Among 15 crystals that contain sulfur, we look for a shear modulus of 58.5 GPa within 1.0 GPa, running PET-OMat-S+D3(BJ) calculations in UPET for one candidate at a time. For each candidate, the volume per atom is already known from earlier calculations:

```
candidate      structure  volume per atom (Å³)
TaIrS4            Pmn2_1                18.639
TiSnSe2S2           P3m1                22.168
Bi6Te4Se3S2           Cm                30.071
HfSO               P2_13                15.020
Mg3Cd3Te4S2           Pm                30.130
Al4TeSeS2           P3m1                24.122
Cd2TeS              P3m1                29.757
Al3Ga2InSe4S2         Cm                24.324
AlGa2In3Se3S3         Cm                25.203
PtSn2S6            P-3m1                20.669
ZrS2           CdI2 type                21.825
InS             P6_3/mmc                26.324
Pt4SeS7             P3m1                17.633
BiSbS2I2          Pmn2_1                29.337
ZrSeS              P-3m1                23.081
```

Earlier results for crystals that contain sulfur show that those with a larger volume per atom mostly have a lower shear modulus, and this guides the choice.

First we calculate ZrSeS and obtain 27.1 GPa. We are below the target and move to a smaller volume per atom: HfSO, at 15.020 Å³, yields 58.1 GPa. With this result the crystal matches 58.5 GPa, and the search stops after two runs.